## Share of Hf replaced by Zr as a control on the band gap of HfO2 (P4_2/nmc)

Calculations with WC in SIESTA are used to determine the share of Hf replaced by Zr at which HfO2 (P4_2/nmc) has a band gap of 4.107 eV, to within 0.030 eV. No settings other than 0, 25, 50, 75 and 100 % were considered in the runs.

The first run, at 0 %, gives 4.547 eV.

A value that is too high at the very end of the range leaves only one direction open. The search accordingly moves to 25 %, where the result is 4.318 eV.

The last two runs, joined by a straight line, point to roughly 48 %. At 50 %, the closest setting available, the value is 4.154 eV.

The change was in the right direction but too small, so we go on to 75 % and obtain 4.020 eV.

Between the adjacent settings 50 % and 75 %, the results enclose the target of 4.107 eV, but each lies outside the tolerance, so no setting qualifies. The closest result, 4.154 eV, comes from 50 %. A linear estimate puts the crossing at about 59 %.